Matching a change in volume per atom specification within chlorine-doped crystals

Target: a change in volume per atom of 3.00 %, within 0.10 %, among 10 chlorine-doped crystals. Each candidate is calculated in turn with PET-OMat-S in UPET. Below are the candidates with their distance to the site's neighbours, obtained in earlier calculations.

```
candidate   crystal structure                      defect  mean distance to neighbours (Å)
SrCu2O2              I4_1/amd  Cl-doped, cell of 30 atoms                            2.252
RbCa2AsSe               I-4m2  Cl-doped, cell of 25 atoms                            2.743
ZrHfC2                   R-3m  Cl-doped, cell of 28 atoms                            2.550
TaNbN                    P31m  Cl-doped, cell of 27 atoms                            2.362
Mg2GaCuSe4              I-42m  Cl-doped, cell of 40 atoms                            2.799
Zn2Cd2HgS5                R3m  Cl-doped, cell of 30 atoms                            2.866
PdS2                     Pa-3  Cl-doped, cell of 24 atoms                            2.527
Ti3NbC4                  R-3m  Cl-doped, cell of 32 atoms                            2.390
AlCuS2                  I-42d  Cl-doped, cell of 32 atoms                            2.744
HfB2                   P6/mmm  Cl-doped, cell of 24 atoms                            2.143
```

Among chlorine-doped crystals, a larger distance to the site's neighbours has mostly gone with a smaller change in volume per atom in earlier results, and the search uses this as a guide. Starting with Cl-doped RbCa2AsSe gives a change in volume per atom of -0.27 %. The value is below target. A smaller distance to the site's neighbours should help, so Cl-doped HfB2 (distance to the site's neighbours 2.143 Å) was run next and gives 4.39 %. The next choice follows a straight line through the last two results, which reaches the target at a distance to the site's neighbours near 2.322 Å. Nearest remaining is Cl-doped TaNbN (2.362 Å), with 3.46 %. On a linear estimate, the target corresponds to a distance to the site's neighbours of about 2.470 Å. Running Cl-doped PdS2, the closest remaining candidate at 2.527 Å, gives 0.61 %. Linear estimate from the last two results: a distance to the site's neighbours of about 2.389 Å. The closest candidate left is Cl-doped Ti3NbC4, at 2.390 Å, which yields 2.97 %. The crystal meets the requirement, so no further candidates are checked. Total: five runs.